To identify which of 14 crystals that contain platinum has a maximum atomic spin moment of 3.243 μB within 0.100 μB, we compute the maximum atomic spin moment of individual candidates sequentially with rSCAN in VASP. The crystal structures entering these calculations had been optimized with PBE.

Previously calculated values of the density of states near the Fermi level are available for all candidates and are reported in the table that follows.

```
candidate    structure  DOS within 0.2 eV of the Fermi level (states/eV per atom)
CoNi2Pt           P4mm                                                        1.1
Fe3Co2Pt          Cmmm                                                        0.7
Fe2Co3Pt3        P-4m2                                                        0.6
Ni2PdPt           P4mm                                                        1.0
MnFeNi3Pt3        P4mm                                                        0.5
NiAgPt2         P4/mmm                                                        0.8
Ni4PdPt           R-3m                                                        1.4
FeNi2Pt           P4mm                                                        1.0
FeCoPt2           Cmmm                                                        0.6
Co2NiPt         I4/mmm                                                        0.8
MnPt3       Cu3Au type                                                        0.7
Co4PdPt           R-3m                                                        0.9
MnAlPt2        Heusler                                                        0.4
ScTaFe3Pt3       P-4m2                                                        0.4
```

As earlier results for crystals that contain platinum show, candidates whose density of states near the Fermi level is higher usually have a maximum atomic spin moment that is smaller. The search is steered by this trend.

For the first candidate, CoNi2Pt, the calculation yields 2.019 μB.

This result is too low, so a crystal with a lower density of states near the Fermi level is chosen next: NiAgPt2, with a density of states near the Fermi level of 0.8 states/eV per atom. It gives 0.903 μB.

The result for NiAgPt2 moved away from the target, contrary to the rule of thumb, indicating that the density of states near the Fermi level is not the only factor. The search continues. With the result too low, MnAlPt2 is selected for its lower density of states near the Fermi level (0.4 states/eV per atom). Its calculated value is 4.041 μB.

A linear estimate from the two most recent results suggests a density of states near the Fermi level of approximately 0.5 states/eV per atom. The nearest remaining candidate is MnFeNi3Pt3, with 0.5 states/eV per atom, which yields 3.856 μB.

This result is too high, so a crystal with a higher density of states near the Fermi level is chosen next: Fe3Co2Pt, with a density of states near the Fermi level of 0.7 states/eV per atom. It gives 3.113 μB.

The result being too low, the search proceeds to Fe2Co3Pt3, whose density of states near the Fermi level of 0.6 states/eV per atom is lower. It returns 3.263 μB.

Its result meets the target of 3.243 μB, so this is the crystal that was looked for.